### Biaxial strain in the (110) plane as a handle on the mean nearest-neighbour distance of InCuSe2 (I-42d)

Task: find the biaxial strain in the (110) plane at which the mean nearest-neighbour distance of InCuSe2 (I-42d) reaches 2.4999 Å, within 0.0007 Å. Each trial is a PBE calculation in VASP 6.6.1. For this exercise, the available settings are limited to -0.5, 0, +0.5 and +1 %.

We start at +0.5 % and obtain 2.5036 Å. So far the result is too high, and it is known that stretching a crystal usually moves its atoms apart. The search therefore continues with −0.5 % and obtains 2.4933 Å. A straight line through the last two runs reaches the target at about +0.14 %. The nearest available setting is 0 %, which gives 2.4999 Å. The target of 2.4999 Å is now met within the tolerance, and the search is complete.

In the table that follows, the runs described above are given in the same order as they were run.

```
strain (%)	mean nearest-neighbour distance (Å)
0.5	2.5036
-0.5	2.4933
0	2.4999
```